Finding the strain along [11-20] under uniaxial stress at which NbN (WC type) reaches a given uniaxial stress

At what strain along [11-20] under uniaxial stress does the uniaxial stress of NbN (WC type) reach 7.9 GPa, to within 0.9 GPa? We answer this with calculations using PBEsol in the unnamed code. The setting cannot be varied freely here, because results can be obtained at -2, -1, +1 and +2 % and at no other values.

We begin at +1 % and obtain 5.1 GPa.
So far the value is too low. Since more stretching needs more tensile stress, the next setting should lie on the side that corrects this, and we therefore try +2 %, which gives 9.7 GPa.
The settings +1 % and +2 % are neighbours among those available, and the target of 7.9 GPa lies between their results, yet neither result falls within the tolerance. The closer of the two is +2 %, with 9.7 GPa. A straight line drawn between the two results would reach the target at about +1.6 %.